This section searches 11 crystals of space group R-3m that contain selenium for a shear modulus of 23.7 GPa, with a tolerance of 0.8 GPa. The shear modulus is calculated for each candidate in turn, with PET-OMat-S in UPET.

The candidates and their volume per atom, as found in earlier calculations, are as follows.

```
candidate   volume per atom (Å³)
Ge2SeS                    21.404
HgPSe2                    22.160
Sc2TeSe                   23.059
Ge2TeSe                   24.877
Fe2TeSe                   16.468
Ge5Te3Se2                 25.288
NaAsSe2                   23.699
Bi2TeSe                   30.467
Hg2SeS                    23.089
Pb5TeSe2S2                29.799
Sn5Te4Se                  31.772
```

For crystals of space group R-3m that contain selenium, earlier results suggest that the shear modulus is mostly lower where the volume per atom is larger. The choice of candidates follows this trend. The search starts with Bi2TeSe, whose shear modulus comes out as 15.1 GPa. That is too low, so a crystal with a smaller volume per atom comes next: Ge5Te3Se2, whose volume per atom is 25.288 Å³. It gives 30.1 GPa. Too high, so Pb5TeSe2S2 is tried next, with a larger volume per atom of 29.799 Å³. Its result is 23.5 GPa. Since the value is within the tolerance, this crystal is the answer, and no further crystals need to be checked.